For Ti3IrSi4 (Pm) we ask which share of Si replaced by Bi gives a lattice parameter c of 7.14 Å within 0.05 Å. The answer comes from a series of r2SCAN+D3(BJ)-ATM calculations carried out in the unnamed code. Keep in mind that runs are possible only at 0, 6.25, 12.5 and 25 %.

We begin with 6.25 %, which gives 6.25 Å. That is too low, and from a single run we cannot tell which way to go. A second run at 0 % gives 6.18 Å. The direction was wrong, so we go to the other side, to 12.5 %, and get 6.49 Å. We moved in the right direction, just not far enough. The next run, at 25 %, gives 7.15 Å. Since this lies within the tolerance, we stop here.